## Finding the share of Y replaced by Lu at which YN (rock salt) reaches a target density

This workflow looks for the share of Y replaced by Lu that brings the density of YN (rock salt) to 5.863 g/cm³, allowing a deviation of 0.300 g/cm³, and answers the question with PBE calculations in Quantum ESPRESSO 7.5. No runs can be made between the listed settings, which are 0, 25, 50 and 100 %.

The initial run is made at 100 % and returns 11.834 g/cm³. With the starting setting at the edge of what is available and its result above the target, the search can only proceed in one direction. It moves to 25 %, where the calculation returns 7.176 g/cm³. A linear estimate based on the last two runs gives about 4 %, and the run at the nearest available setting, 0 %, results in 5.790 g/cm³. With this, the target of 5.863 g/cm³ is met within the tolerance, and no further runs are needed.